**Screening crystals that contain sulfur by band gap**

The target was a band gap of 2.303 eV, within 0.100 eV, among 11 crystals that contain sulfur. Calculations used TASK in GPAW, one candidate at a time. Structure relaxation had been done earlier with PBEsol. For all candidates, the mean atomic mass was known beforehand:

```
candidate  structure  mean atomic mass (u)
Cd2SeS          P3m1                    84
ZnCd3S4        P-43m                    66
In4Te3S           Pm                   109
Cd6SeS5         P3m1                    76
Zn2SeS          P3m1                    60
Cd4TeSe2S       P3m1                    96
AlS             Pnnm                    30
Hg2SeS          P3m1                   128
ZnAg2SnS4       Aem2                    66
ZnCdSeS         P3m1                    72
MgCd2SeS2       Imm2                    65
```

Earlier results for crystals that contain sulfur showed that those with a higher mean atomic mass mostly had a smaller band gap. This trend guided the choice of candidates. The search began with AlS, which gave 2.795 eV. Too high. A higher mean atomic mass was sought, and Zn2SeS, at 60 u, gave 3.196 eV. With Zn2SeS the result moved away from the target, contrary to the rule of thumb. More than the mean atomic mass was involved, so the search went on. Since the value exceeded the target, Cd2SeS was chosen for its higher mean atomic mass of 84 u. Its result was 2.244 eV. The match was found here, after three runs.